Which of 8 crystals of space group R-3m has a mean nearest-neighbour distance of 2.50 Å, within 0.03 Å? The search answers this by calculating one candidate at a time with TM in VASP.

Each candidate appears below with its known mean atomic mass.

```
candidate  mean atomic mass (u)
Sc2AsTe                    73.1
Cu                         63.5
Sc2AsSe                    61.0
Sc2AsO                     45.2
SrReF6                     48.5
NiPdO2                     49.3
Sc2AsS                     49.2
BaReF6                     54.7
```

For crystals of space group R-3m, earlier results link mean atomic mass and mean nearest-neighbour distance. A higher value of one mostly comes with a higher value of the other. The choice of candidates follows this. Candidate 1 is BaReF6, with a mean nearest-neighbour distance of 2.07 Å. This result is too low. A crystal with a higher mean atomic mass is therefore next. This is Cu, with a mean atomic mass of 63.5 u. It gives 2.51 Å. This is within the tolerance. This crystal is the one sought.